## Searching among films that contain silicon for a chosen ionisation energy

There are 10 films that contain silicon to choose from, and the target is an ionisation energy of 5.79 eV, within 0.06 eV. Each candidate gets its own LDA calculation in Quantum ESPRESSO 7.5.

Previous calculations supply the band gap for all of the candidates, collected here.

<table>
<tr><th>candidate</th><th>crystal structure</th><th>film</th><th>band gap (eV)</th></tr>
<tr><td>Si2GeSn(100)</td><td>Pmma</td><td>8.0 Å, H-capped</td><td>0.4</td></tr>
<tr><td>Si2Ge5C(11-20)</td><td>P3m1</td><td>3.8 Å</td><td>0.4</td></tr>
<tr><td>ZnSiN2(11-20)</td><td>R3m</td><td>7.6 Å</td><td>1.3</td></tr>
<tr><td>LiZrSiP(100)</td><td>P4/nmm</td><td>3.5 Å</td><td>0.4</td></tr>
<tr><td>Si3Ge(11-20)</td><td>P3m1</td><td>5.8 Å, H-capped</td><td>2.0</td></tr>
<tr><td>Si3N4(0001)</td><td>P6_3/m</td><td>4.3 Å</td><td>1.3</td></tr>
<tr><td>Si15As2N18(0001)</td><td>–</td><td>7 Å, As at the surface</td><td>1.2</td></tr>
<tr><td>TiSiO4(010)</td><td>Cmmm</td><td>15.6 Å</td><td>0.8</td></tr>
<tr><td>LiSi2N3(110)</td><td>Cmc2_1</td><td>9.1 Å</td><td>3.6</td></tr>
<tr><td>Si15P2N18(0001)</td><td>–</td><td>7 Å, P at the surface</td><td>1.4</td></tr>
</table>

A useful pattern holds for films that contain silicon in earlier results: a larger band gap mostly comes with a higher ionisation energy.

A calculation for Si3Ge(11-20) opens the search and yields 5.28 eV. Below the target, then. Next in line is LiSi2N3(110), chosen for its larger band gap of 3.6 eV, and it gives 5.82 eV. This crystal fits, and the search ends here.